# The band gap of SrCl2 (Pnnm) as a function of thickness of a film with (100) faces, with a search for a target value

For SrCl2 (Pnnm), I want the thickness of a film with (100) faces that puts the band gap at 5.757 eV, within 0.005 eV. The runs use r2SCAN+D3(BJ)-ATM in the unnamed plane-wave code. The available settings are 6.6, 9.9, 13.2 and 16.5 Å, and I have no runs between them.

The run at 16.5 Å comes first and gives 5.733 eV. The first run uses the setting at one end of the range and gives a value that is too low. Only settings on one side remain, so 13.2 Å comes next. It gives 5.745 eV. The direction was right, the step too small. At 9.9 Å, further on, I get 5.757 eV. With 5.757 eV at 9.9 Å, the search ends after three runs.

All runs mentioned so far are summarized below, in the order they were done.

```
thickness (Å)  band gap (eV)
16.5                   5.733
13.2                   5.745
9.9                    5.757
```